## Target mean nearest-neighbour distance for Al3SbAsP (Cm): a scan over biaxial strain in the (001) plane

The aim is to find the biaxial strain in the (001) plane at which the mean nearest-neighbour distance of Al3SbAsP (Cm) reaches 2.4493 Å, within 0.0020 Å. Calculations with PBEsol in VASP 6.6.1 answer this. The set of possible settings was limited to 0, +1.5, +3 and +4.5 %.

The starting point is 0 %. It gives 2.4370 Å. The result so far is too low. It is known that stretching a crystal usually moves its atoms apart. The next run therefore uses +3 %. It gives 2.4608 Å. By a linear estimate, the target lies at roughly +1.6 %. The run is made at +1.5 %, the nearest available setting. It returns 2.4491 Å. The tolerance is met, and the search stops after three runs.